Using PBEsol in VASP, we search for the biaxial strain in the (001) plane that brings the mean nearest-neighbour distance of CuPb2H4Cl2O4 (P4mm) to 1.508 Å, accepting any result within 0.001 Å. We can run the calculation at -2, -1, 0, +1 and +2 %, but not at settings between these values.

Our first calculation was done at 0 %. It gives 1.503 Å.

Our current value was too low. Physics helps here: stretching a crystal usually moves its atoms apart. That fixes the side of the next setting, +2 %, and the run there gave 1.508 Å. The value is within the tolerance, and we stopped the search at this point, after two runs in total.